Goal: the thickness of a film with (110) faces where In2AsP (I-42d)'s minimum direct gap comes to 0.611 eV, within 0.050 eV. Calculations are done with PBE in GPAW. The available settings are 4.3, 8.6, 12.9 and 17.2 Å, and no others.

Start at 12.9 Å. The result is 0.731 eV. The value is above the target. The direction is not yet known. A second run at 17.2 Å gives 0.585 eV. The result is close enough to 0.611 eV. The search ends after two runs.